Which of the crystals of space group P-6m2 that contain germanium has the desired mean nearest-neighbour distance?

Out of 14 crystals of space group P-6m2 that contain germanium, we look for a crystal whose mean nearest-neighbour distance comes to 2.3677 Å, allowing 0.0200 Å. Its mean nearest-neighbour distance is computed candidate by candidate with PBE in VASP 6.6.1. For each candidate, the mean atomic mass is known in advance, as shown in the following table.

```
candidate,mean atomic mass (u)
Co4GeP,56.56
MnFeNi2Ge2,62.24
Ti2Co2SiGe,52.39
AlCo4Ge,55.89
YMn6SiGe2Sn3,72.92
LaGaGe,93.75
Fe3GeS4O,42.71
Cu3Ge,65.82
GdGaGe,99.87
Mn2CoCuGe2,62.94
LaAlGe,79.51
Co8SiGe3,59.79
ZnGeN2,41.51
LaInGe,108.79
```

The choice of candidates is guided by what earlier results show for crystals of space group P-6m2 that contain germanium, namely that those with a higher mean atomic mass mostly have a larger mean nearest-neighbour distance.

The search begins with LaInGe, which yields 2.9255 Å. Being above the target, the result points toward a lower mean atomic mass, so we calculate Mn2CoCuGe2 (62.94 u) and find 2.4481 Å. A linear estimate from the last two results places the target at a mean atomic mass of roughly 55.22 u. Among those left, AlCo4Ge, with 55.89 u, is nearest, and its result is 2.3671 Å. This crystal is therefore the one the search was looking for.